On the dependence of the electron affinity of MgTe (wurtzite) on thickness of a film with (10-10) faces

Calculations with HSE06@PBE, run in GPAW 26.7.0, are used to locate the thickness of a film with (10-10) faces at which the electron affinity of MgTe (wurtzite) comes to 3.091 eV, with a tolerance of 0.010 eV. For the structures themselves, a prior relaxation with PBE was used. Calculations are available at 4, 8, 12 and 16 Å and at no other settings.

A first calculation is made at 12 Å and returns 3.121 eV. Because one result cannot indicate the direction, and this one lies above the target, a second point at 16 Å is calculated. It comes out at 3.148 eV.

The last step went the wrong way, so the next run is placed on the other side, at 8 Å. It gives 3.087 eV. That is close enough to the target of 3.091 eV, so no further run is needed.